**Finding a crystal with a chosen formation energy among crystals of space group I4mm**

The target is a formation energy of -0.79 eV/atom, within 0.02 eV/atom. The candidates are 10 crystals of space group I4mm. One candidate at a time is calculated with rev-vdW-DF2 in CP2K 2026.2. Earlier calculations provide the mean nearest-neighbour distance for all candidates. The table gives them.

```
candidate,mean nearest-neighbour distance (Å)
WSiGe,2.6438
LaGa3Rh,2.6254
LaRhSn3,2.7760
Hg2IF,2.4186
Hg2ICl,2.6154
Sc2Hf2Cu3Ag,2.8091
LaRhSi3,2.5511
Sc2Hf2CuAg3,2.8684
Hg2IBr,2.6939
LaRhGe3,2.6110
```

The choice of candidate follows a rule for crystals of space group I4mm. In earlier results, a larger mean nearest-neighbour distance mostly came with a higher formation energy.

Candidate one is LaGa3Rh. The calculated value is -0.70 eV/atom. The value is too high. The search moves to a smaller mean nearest-neighbour distance. For LaRhGe3, with 2.6110 Å, the result is -0.72 eV/atom. The target is lower. Hence LaRhSi3 is tried, whose mean nearest-neighbour distance is smaller at 2.5511 Å. Its value is -0.78 eV/atom. This crystal is the one that was looked for.